**The density of crystals of space group P6_3/mmc: locating a chosen value**

One at a time, 10 crystals of space group P6_3/mmc are calculated with PET-MAD-S 1.6 in UPET until one shows a density of 7.24 g/cm³, within 0.30 g/cm³.

For every candidate the mean atomic mass is already known, as listed below.

```
candidate  mean atomic mass (u)
AlAs                      50.95
Hf2SN2                    83.41
AlSb                      74.37
La2Mg17                   36.37
AlP                       28.98
AlAgS2                    49.74
MoP2                      52.63
PdGe                      89.53
ScRe2                    139.13
AlInS3                    47.60
```

Since earlier results for crystals of space group P6_3/mmc show a higher mean atomic mass mostly going with a higher density, the candidates are chosen accordingly.

To begin with, AlInS3 is calculated and yields 3.83 g/cm³.

The value falls short, so the choice falls on a higher mean atomic mass: AlSb (74.37 u) yields 4.41 g/cm³.

Next, because the value is too low, comes PdGe, whose mean atomic mass of 89.53 u is higher. Its result is 7.37 g/cm³.

The crystal thus meets the target within the tolerance, and the search ended.